**On the pressure required for a prescribed density of Al6CuIr (P-6m2)**

The aim is to identify the pressure for which Al6CuIr (P-6m2) exhibits a density of 5.91 g/cm³ within 0.01 g/cm³. The calculations employ r2SCAN as implemented in VASP 6.6.1. The set of settings at which runs were possible comprises 0, 2.5, 5 and 7.5 GPa and no others.

The search starts at 0 GPa and returns 5.70 g/cm³. The current value is too low. As pressure raises the density, the appropriate next setting is 5 GPa, for which the calculation returned 5.91 g/cm³. The value thus meets the target of 5.91 g/cm³ within the stated tolerance, and the search ends here after two runs.